# InAgBr2 (R3m): finding the pressure that gives a chosen lattice parameter a

This section determines the pressure at which InAgBr2 (R3m) attains a lattice parameter a of 3.950 Å, with a tolerance of 0.040 Å. All runs use PBEsol in Quantum ESPRESSO. Calculations can be run only at the settings 0, 1, 2, 3 and 4 GPa.

The first run, at 0 GPa, gives 4.357 Å. The value so far is too high. It is known that pressure usually shortens the lattice parameters. The next setting is therefore 2 GPa, on the side this points to. It gives 3.925 Å.

This meets the target of 3.950 Å within the tolerance. The search stops after two runs. An interpolation between the runs places the exact value of 3.950 Å near 1.88 GPa.